The task is to find, among 9 films that contain magnesium, a crystal whose work function is 3.294 eV within 0.050 eV. Each candidate is calculated in turn with PBE, using VASP.

We begin with the mean nearest-neighbour distance of each candidate, known from previous calculations and set out below.

| candidate | crystal structure | film | mean nearest-neighbour distance (Å) |
|---|---|---|---|
| MgCuSn(110) | half-Heusler | 11.0 Å | 2.6706 |
| Mg3Cd(0001) | P6_3/mmc | 12.7 Å | 3.1283 |
| CaMg(11-20) | R-3m | 11.1 Å | 3.3739 |
| MgZn(100) | Pmmn | 6.2 Å | 2.7368 |
| MgZnPd2(101) | – | 9 Å, Mg at the surface | 2.6321 |
| Mg3Ru2(001) | P4_132 | 3.5 Å | 2.6281 |
| BaSr2LaMg4(010) | – | 8 Å, La at the surface | 3.3464 |
| Mg5Cd(010) | C2/m | 14.3 Å | 3.0919 |
| Mg3Au(0001) | – | 13 Å, Mg at the surface | 2.7700 |

Previous results for films that contain magnesium suggest that a larger mean nearest-neighbour distance generally accompanies a smaller work function. The choice of candidate is guided by this. We begin with Mg3Ru2(001), and its work function is found to be 3.850 eV. That is too high, so we turn to a crystal with a larger mean nearest-neighbour distance: Mg3Au(0001), whose mean nearest-neighbour distance is 2.7700 Å. It gives 3.320 eV. With this result we have found the crystal sought, and the search ends.